## Finding the share of Te replaced by Se that gives Bi2Te3 (R-3m) a chosen Young's modulus

Using PET-MAD-S 1.6+D3(BJ) in UPET 0.3.1, we vary the share of Te replaced by Se for Bi2Te3 (R-3m) until its Young's modulus comes to 41.3 GPa, within 0.4 GPa. Keep in mind that runs can be done only at 0, 16.7, 50, 83.3 and 100 %.

We start at 50 % and obtain 45.0 GPa. We are above the target and cannot yet tell which way to move, so we run at 0 %. The result is 39.8 GPa. A straight line through the last two runs reaches the target at about 14 %. The nearest available setting is 16.7 %, which gives 41.4 GPa. That is within the tolerance, which ends the search after three runs.